I looked for the biaxial strain in the (001) plane at which Al2In4PN5 (Cm) has a mean nearest-neighbour distance of 2.0988 Å, within 0.0020 Å. The runs used PBEsol in VASP 6.6.1. The calculations can only be done at 0, +1.2, +2.4 and +3.6 %, so those are the values to pick from.

I started at +1.2 %. That gave 2.0805 Å. The value so far is too low. We know that stretching a crystal usually moves its atoms apart. So I tried +3.6 % next. It gives 2.1000 Å.

This lies within the tolerance of the target. The search took two runs. Between the runs, an interpolation puts exactly 2.0988 Å near +3.45 %.